Looking for a target density among crystals that contain nitrogen

Goal: among 13 crystals that contain nitrogen, find one whose density is 14.0 g/cm³, allowing 0.2 g/cm³ either way. We run PET-MAD-S 1.6 in UPET for one candidate at a time.

The table below gives the mean atomic mass of each candidate, which is known beforehand.

| candidate | structure | mean atomic mass (u) |
|---|---|---|
| Ga4AsP2N | R3m | 54 |
| Ti4CN3 | Cmmm | 31 |
| Hf2TaN3 | P-6m2 | 97 |
| SrMg2N2 | P-3m1 | 33 |
| AlGa2AsN2 | P3m1 | 45 |
| Ta2Nb3VN6 | P3m1 | 65 |
| TiNb4N5 | I4/mmm | 49 |
| B3SbAsN | P3m1 | 41 |
| AlInSbN | Pmm2 | 69 |
| SnBN2Cl | I-4m2 | 39 |
| Mo2N | R-3m | 69 |
| Ga5AsN4 | Cm | 48 |
| ScInN2 | Pmmn | 47 |

The choice is guided by a trend seen in earlier results for crystals that contain nitrogen: the ones with a higher mean atomic mass mostly have a higher density.

1. First up is B3SbAsN, with a density of 5.3 g/cm³.
2. That is too low. The next candidate, Hf2TaN3, has a higher mean atomic mass (97 u) and gives 14.1 g/cm³.

The result falls inside the tolerance, so this crystal is the one we were after.